Target: a maximum zone-centre phonon frequency without LO shift of 708 cm⁻¹, with a tolerance of 20 cm⁻¹, from a pool of 13 crystals that contain indium. We calculate candidates one by one with SevenNet-0 in SevenNet.

Here is the mean nearest-neighbour distance of each candidate, as found in earlier calculations.

```
candidate           mean nearest-neighbour distance (Å)
MgInAsSe (R3m)                                    2.625
In5BN6 (P3m1)                                     2.028
AlGaIn2Se6 (R3)                                   2.595
In5Ni4Cu (P4/m)                                   2.709
Sc2AlInO6 (R3)                                    1.997
Al3In3Sb4As2 (Cm)                                 2.646
InCo2Ni (I4/mmm)                                  2.619
In2NiCu2Ag (P-6m2)                                2.610
AlInTe3 (P6_3/mmc)                                2.814
InBi (zinc blende)                                2.966
Sc3GaInN5 (R3m)                                   2.235
HfNbIn2Si2 (P-3m1)                                2.804
InCuAuPd (P3m1)                                   2.675
```

We can use what is known for crystals that contain indium. In earlier results, those with a larger mean nearest-neighbour distance mostly had a lower maximum zone-centre phonon frequency without LO shift, so that is how we pick.

For In2NiCu2Ag, the first candidate, the maximum zone-centre phonon frequency without LO shift is 200 cm⁻¹. The result falls short, so we pick In5BN6, whose mean nearest-neighbour distance is smaller at 2.028 Å. We get 1143 cm⁻¹. Fit a straight line to the last two results and the target falls at a mean nearest-neighbour distance of roughly 2.296 Å. We take Sc3GaInN5, with 2.235 Å, and get 618 cm⁻¹. Look at the interval first. The rule and the results put the wanted mean nearest-neighbour distance between 2.028 Å and 2.235 Å. Then look at what is still untried: none of it lands in that interval. That leaves Sc3GaInN5 as the closest result, at 618 cm⁻¹, after three runs.